## Finding the pressure that gives LaV2AgO6 (P4/mmm) the wanted maximum atomic spin moment

At which pressure does LaV2AgO6 (P4/mmm) have a maximum atomic spin moment of 0.578 μB? We accept a deviation of 0.010 μB. The calculations use PBEsol in VASP 6.6.1. The crystal structures were relaxed beforehand with another method, PBE. You can run the calculation at 0, 2, 4 and 8 GPa, but at no other setting.

The first run is at 0 GPa. It gives 0.770 μB. The first run used the setting at one end of the range, and its value is too high. Only settings on one side are left. The next run uses 4 GPa. It gives 0.639 μB. The step helped, but not enough. The next run is further on, at 8 GPa. It gives 0.576 μB. This is within the tolerance, so the search ends. If we interpolate between the runs, we get exactly 0.578 μB at about 7.87 GPa.